The question is at which strain along a shortest lattice vector under uniaxial stress the mean nearest-neighbour distance of Hf3TeSe5 (single layer) reaches 2.666 Å, within 0.001 Å. I approached it with PET-OMAD-S calculations in UPET 0.3.1. The available settings are limited to -1.6, -0.8, 0, +0.8 and +1.6 %, so the answer has to be taken from among these.

At 0 %, the calculation gives 2.676 Å. At this point the result is too high. It is known that stretching a crystal usually moves its atoms apart, so the search moves to -1.6 %. This gives 2.666 Å. This agrees with 2.666 Å within the tolerance, so no further runs are needed.